To find the share of Ga replaced by La that gives GaAgO2 (R-3m) a density of 6.406 g/cm³ (within 0.060 g/cm³), I ran a series of HSE06 calculations in the unnamed code. Of all the settings one might want, only 0, 33.3, 66.7 and 100 % can actually be computed.

Starting at 100 %, the calculation gives 5.957 g/cm³. The first run used a setting at one end of the range, and its value came out too low. That leaves only the settings on one side, so the next run uses 66.7 %. It gives 6.375 g/cm³. This result is close enough to 6.406 g/cm³, and the search ends after two runs.